**Picking a candidate from crystals of space group Pmma by maximum zone-centre phonon frequency without LO shift**

Which of these 10 crystals of space group Pmma has a maximum zone-centre phonon frequency without LO shift of 748.95 cm⁻¹, to within 20.00 cm⁻¹? We find out by calculating candidates one after another with SevenNet-l3i5 in SevenNet. For reference, the known values of mean atomic mass are:

| candidate | mean atomic mass (u) |
|---|---|
| TaNbN2 | 75.47 |
| LaZrNO2 | 55.23 |
| MnCoTe2 | 92.27 |
| HfCoSi2 | 73.40 |
| LaHfNO2 | 72.68 |
| NbCd | 102.66 |
| ZnCdSnO4 | 51.50 |
| NiCuSn2 | 89.91 |
| TaNbC2 | 74.47 |
| WMoN2 | 76.95 |

Earlier work on crystals of space group Pmma gives a useful rule of thumb: higher mean atomic mass, mostly lower maximum zone-centre phonon frequency without LO shift. That is what steers the next pick.

1. Our first run is on NbCd, which gives 157.68 cm⁻¹.
2. Below target, so on to LaHfNO2, where the mean atomic mass is lower (72.68 u). It gives 837.32 cm⁻¹.
3. A straight line through the last two results puts the target at a mean atomic mass of about 76.58 u. Of the crystals left, WMoN2 comes nearest, at 76.95 u, and it gives 552.27 cm⁻¹.
4. Linear estimate from the last two results: a mean atomic mass of about 74.00 u. Among the candidates left, TaNbC2 is closest (74.47 u) and gives 736.71 cm⁻¹.

This crystal fits the requirement, which wraps up the search after four runs.